### Target Debye temperature within a set of crystals of four elements

We look for a crystal among 12 crystals of four elements with a Debye temperature of 199 K, to within 20 K. Each run covers one candidate, with PET-OMat-S in UPET.

Earlier calculations have already provided the mean nearest-neighbour distance of every candidate:

| candidate | structure | mean nearest-neighbour distance (Å) |
|---|---|---|
| Cs7K5In2As6 | Pm | 3.169 |
| Cs2MgTiBr6 | P-3m1 | 2.945 |
| Mg2Zn2CdTe5 | Pm | 2.739 |
| NbCu3Se3S | R3m | 2.380 |
| Pt2Ir2Si3Ge | Pm | 2.429 |
| Co3NiSi3Ge | Pm | 2.294 |
| Li2MgMnPd4 | R-3m | 2.630 |
| NbCrW2N4 | P3m1 | 2.149 |
| Y2TiMnO6 | P2_1/m | 2.044 |
| NiAgAsCl | R3m | 2.449 |
| Ge6Te2Se3S | C2/m | 2.760 |
| CoW2Si3Ge3 | I4mm | 2.542 |

Among crystals of four elements, a larger mean nearest-neighbour distance has mostly gone with a lower Debye temperature in earlier results, and the choice follows this.

The first calculation, for Y2TiMnO6, gives 531 K. Since the value is too high, we pick Mg2Zn2CdTe5, whose mean nearest-neighbour distance is larger at 2.739 Å. The result is 189 K. This crystal is therefore the one looked for. Search complete after two runs.